The aim is to find the biaxial strain in the (110) plane that brings the mean nearest-neighbour distance of Sr2TiMoO6 (I4/m) to 2.1178 Å within 0.0010 Å, using PBEsol calculations performed in SIESTA 5.4.2. The available runs are restricted to the settings -1, 0, +1 and +2 %.

The initial run is made at 0 % and gives 2.1150 Å. The last value was too low. Because stretching a crystal usually moves its atoms apart, the search continued at +1 %, where the value is 2.1179 Å.

The value is within the tolerance of the target, so the search stops here, after two runs in total. Interpolation between the runs places exactly 2.1178 Å at about +0.97 %.